Goal: find the pressure at which the lattice parameter a of Na2CuCl3 (P-3m1) equals 3.76 Å to within 0.01 Å. Method: WC calculations in SIESTA. For this question, the set of allowed settings is fixed: 0, 3, 6 and 12 GPa.

Run 1 is at 0 GPa and gives 3.84 Å. The next run uses 6 GPa and gives 3.70 Å. This choice follows from two facts: the value so far is too high, and pressure usually shortens the lattice parameters.

A linear estimate from the last two runs puts the target near 3.4 GPa. We use the closest available setting, 3 GPa. It gives 3.76 Å. This result is within the tolerance, and the search ends after three runs.